Here there are 11 crystals that contain lanthanum, and the goal is the one whose band gap comes to 2.180 eV, within 0.200 eV. Each candidate is calculated separately with LDA, using Quantum ESPRESSO. The geometries used here come from an earlier relaxation with PBEsol. The table below gives the mean atomic mass, which we already have for each candidate.

```
candidate           mean atomic mass (u)
NaLaZrHfO6 (Cm)                     52.8
La2Zr2O7 (Fd-3m)                    52.0
La2MoN2O2 (P-6m2)                   62.0
La2I3Br3 (P-6)                     112.3
La2CoCuSb4 (P-4m2)                 110.9
LaScO3 (R32)                        46.4
LaScIn2O6 (R3)                      51.0
LaCuSO (P4/nmm)                     62.6
LaYAl2O6 (P4/mmm)                   37.8
BaLa2ZrO6 (P2_1/c)                  60.2
LaYScAlO6 (R3)                      39.6
```

Earlier results for crystals that contain lanthanum show that a higher mean atomic mass mostly goes with a smaller band gap, and we use that to pick the next candidate.

The first candidate is LaScO3, with a band gap of 3.658 eV.

The result is too high, so a crystal with a higher mean atomic mass comes next: LaCuSO, with a mean atomic mass of 62.6 u. It gives 1.551 eV.

Drawing a straight line through the last two points, the target should sit near a mean atomic mass of 57.8 u. The closest remaining candidate is BaLa2ZrO6, at 60.2 u, which gives 2.312 eV.

So the search stops here, since this crystal is the one we were after, found after three runs.